## Finding the strain along [0001] under uniaxial stress that gives Lu (hcp) a chosen density

We look for the strain along [0001] under uniaxial stress that gives Lu (hcp) a density of 10.104 g/cm³, to within 0.008 g/cm³. Each run is a PBE calculation in GPAW. Only a limited set of settings is available. It consists of -2.25, -1.5, -0.75 and 0 %.

First try: 0 %. This gives 9.998 g/cm³.

Our value is too low. Because stretching a crystal usually lowers its density, the search moves toward −1.5 %. That run gives 10.100 g/cm³.

Close enough. The target of 10.104 g/cm³ is reached, and the search ends after two runs.